Which of 12 crystals of four elements has an effective electron mass of 0.17 mₑ, within 0.03 mₑ? We calculate the effective electron mass of one candidate at a time with PBE in GPAW. The structures come from an earlier relaxation with r2SCAN.

From earlier calculations, the band gap of each candidate is known. The values are as follows.

```
candidate    structure  band gap (eV)
SnPbI2F2          P4mm            1.8
MgZn4CdO6         P2/m            0.7
YZnSiN3             Cc            2.2
Zn2Ga3InO8        R-3m            2.0
ZnCd5Se5S           Cm            0.7
GaCdS2Cl          P2/m            0.7
InCdS2Cl          P2/m            0.6
Zn2CdHgS4           Cm            0.9
Cs2NaYF6         Fm-3m            7.2
Lu2VAsS8         I-4m2            0.8
ZrSi2GeO8         C2/m            3.0
Zn2Cd3HgTe6         Cm            0.4
```

Among crystals of four elements, a larger band gap mostly goes with a larger effective electron mass, according to earlier results. The search uses this to pick its next candidate.

We begin with Cs2NaYF6, which gives 0.46 mₑ. Since the value lies above the target, we choose ZrSi2GeO8 for its smaller band gap, 3.0 eV. Its result is 0.90 mₑ. Here the rule of thumb fails: ZrSi2GeO8 lands further from the target, and the band gap proves only a rough guide. The search continues. Since the value lies above the target, we choose Zn2Cd3HgTe6 for its smaller band gap, 0.4 eV. Its result is 0.05 mₑ. A linear estimate places the target at a band gap of about 0.8 eV. The candidate nearest to that is Lu2VAsS8, at 0.8 eV, and it gives 0.74 mₑ. Too high. We turn to InCdS2Cl, whose band gap is smaller at 0.6 eV, and obtain 0.19 mₑ. With that, the search finds its crystal and ends.